Share of Al replaced by Li needed to reach a target density for CaAl2 (cubic Laves)

Using VASP 6.6.1 with PBEsol, we look for the share of Al replaced by Li at which the density of CaAl2 (cubic Laves) comes to 1.251 g/cm³, to within 0.070 g/cm³. Sampling is restricted to 0, 25, 62.5, 87.5 and 100 %, with nothing in between.

A first calculation at 25 % returns 2.171 g/cm³. That is too high, and one run does not show which way to go, so a second run follows at 0 %. It gives 2.492 g/cm³.

By a linear estimate, the target lies at about 97 %. Running at the nearest setting, 100 %, yields 1.100 g/cm³. Drawing a straight line through the last two points puts the target near 89 %, so 87.5 % comes next and gives 1.277 g/cm³. This falls within the tolerance, so the search for 1.251 g/cm³ ends with four runs.